Which of 11 crystals that contain lithium has an effective hole mass of 0.4 mₑ, within 0.1 mₑ? We calculate the effective hole mass for one candidate at a time, with PBEsol in VASP 6.6.1. Earlier calculations give the band gap of each candidate:

| candidate | structure | band gap (eV) |
|---|---|---|
| Li5AgCl6 | P-3m1 | 3.254 |
| LiTiAlPd | F-43m | 0.860 |
| Cs2LiInCl6 | P4/mmm | 1.008 |
| Li2TiWO6 | R3 | 3.595 |
| Li8SO3 | P-42m | 2.490 |
| Li2Al3AgTe6 | P31m | 0.354 |
| Li2ScBiS4 | C2/m | 1.479 |
| Li2CdSnS4 | I-42m | 1.858 |
| LiN3 | R-3m | 3.592 |
| NaLi3Ga4S8 | P-4 | 2.918 |
| Li9SbAs2 | Immm | 0.931 |

Earlier results show a rule for crystals that contain lithium: if the band gap is larger, the effective hole mass is mostly larger too. The choice follows this rule. The calculation for LiN3, the first candidate, gives 2.0 mₑ. The result is above the target, so we move to a smaller band gap. The crystal Li2ScBiS4, at 1.479 eV, gives 0.7 mₑ. Draw a straight line through the last two results: it reaches the target at a band gap of about 0.991 eV. Among those left, Cs2LiInCl6 with 1.008 eV is nearest. Its result is 1.7 mₑ. The rule of thumb fails for Cs2LiInCl6: its result moved away from the target. The band gap is not the whole story, so we go on. Since the value is too high, the next candidate has a smaller band gap: Li2Al3AgTe6 with 0.354 eV, giving 0.4 mₑ. That is close enough to the target of 0.4 mₑ, so this crystal is the answer.